## Crystals of two elements: search for a set minimum direct gap

The target was a minimum direct gap of 0.90 eV, within 0.07 eV, among 9 crystals of two elements. Each candidate was calculated separately with mBEEF in VASP. Structural relaxation had been carried out earlier with a different method, r2SCAN+D3(BJ).

For all candidates, the mean atomic mass had been known in advance:

| candidate | structure | mean atomic mass (u) |
|---|---|---|
| WSe2 | P6_3/mmc | 113.93 |
| SiSe2 | CdI2 type | 62.01 |
| AlSe | R3m | 52.98 |
| Sb2S3 | Pnma | 67.94 |
| SiS2 | CdI2 type | 30.74 |
| InSe | R3m | 96.90 |
| SiO2 | CdI2 type | 20.03 |
| HgSe | P3_221 | 139.78 |
| GaSe | R3m | 74.35 |

In earlier results for crystals of two elements, those with a higher mean atomic mass had mostly shown a smaller minimum direct gap. The candidates were selected on this basis.

AlSe was calculated first and gave 2.94 eV. This was too high, so a crystal with a higher mean atomic mass came next: InSe, with 96.90 u. It gave 0.91 eV. The result matched the target of 0.90 eV within the tolerance, so this crystal was the one sought.